This entry looks for a minimum direct gap of 2.3 eV, to within 0.1 eV, among 14 crystals that contain gallium, calculating one candidate at a time with r2SCAN+D3(BJ)-ATM in the unnamed plane-wave code.

Volumes per atom for each candidate, from earlier calculations:

| candidate | structure | volume per atom (Å³) |
|---|---|---|
| GaS | P6_3mc | 21.7 |
| GaS | R-3m | 21.7 |
| GaInO3 | Cmc2_1 | 12.4 |
| Al2Ga4As3P3 | P1 | 21.3 |
| Ga6As5P | P3m1 | 22.1 |
| ScAlGa4N6 | Cm | 11.6 |
| AlGa2InAs4 | Amm2 | 23.9 |
| AlGaSe5 | I-4 | 24.5 |
| AlGaO3 | C2/m | 10.0 |
| Ga3InAsP3 | Amm2 | 22.0 |
| Ga2O3 | R3m | 10.1 |
| AlGaCu2O4 | R-3m | 10.3 |
| AlGaAg2O4 | R-3m | 11.4 |
| AlGaIn2Sb3As | Cm | 30.0 |

Earlier results for crystals that contain gallium show that those with a larger volume per atom mostly have a smaller minimum direct gap. This guides the choice among the candidates.

1. Starting with AlGaCu2O4, the result is 2.7 eV.
2. With the value too high, GaInO3 comes next for its larger volume per atom of 12.4 Å³, and it gives 2.3 eV.

Close enough to 2.3 eV. This crystal is the one, found after two runs.